Screening films with (11-20) faces for a target value of ionisation energy

The question here is which of 10 films with (11-20) faces has an ionisation energy of 5.915 eV, within 0.100 eV. The ionisation energy is calculated with PW91 in SIESTA 5.4.2, for one candidate at a time. The geometries on which these values rest were obtained earlier by relaxation with PBE.

For each of the candidates, the band gap has been determined in previous calculations. The values are as follows.

| candidate | crystal structure | film | band gap (eV) |
|---|---|---|---|
| Sn4PbTe2S3(11-20) | R3m | 6.5 Å | 0.570 |
| AlGa2SbP2(11-20) | P3m1 | 4.1 Å | 1.839 |
| ZnSiN2(11-20) | R3m | 6.2 Å | 1.492 |
| AlInCdO4(11-20) | R3m | 8.4 Å | 1.119 |
| AlGaAsN(11-20) | P3m1 | 5.4 Å | 0.511 |
| BaCuP(11-20) | P6_3/mmc | 8.5 Å | 0.523 |
| MgZn2SeS2(11-20) | P3m1 | 7.9 Å | 2.710 |
| ZnBeO2(11-20) | P3m1 | 8.9 Å | 2.556 |
| Sc3Al2InN6(11-20) | – | 9 Å, In at the surface | 0.477 |
| Sc3Al2BN6(11-20) | – | 9 Å, B at the surface | 0.789 |

For films with (11-20) faces, earlier results suggest a simple guide: a larger band gap usually comes with a higher ionisation energy. The choice of candidates follows this rule.

A first calculation, for ZnSiN2(11-20), gives 5.556 eV. As the last result is too low, we move to AlGa2SbP2(11-20), whose band gap is larger at 1.839 eV, and obtain 5.330 eV. The result for AlGa2SbP2(11-20) departs from the target, against the rule of thumb, which makes clear that the band gap is not all that counts. The search proceeds nonetheless. Since the result falls short of the target, we turn to a larger band gap and take ZnBeO2(11-20), with 2.556 eV, which gives 5.907 eV. That agrees with 5.915 eV within the tolerance, so this crystal is the one we were looking for.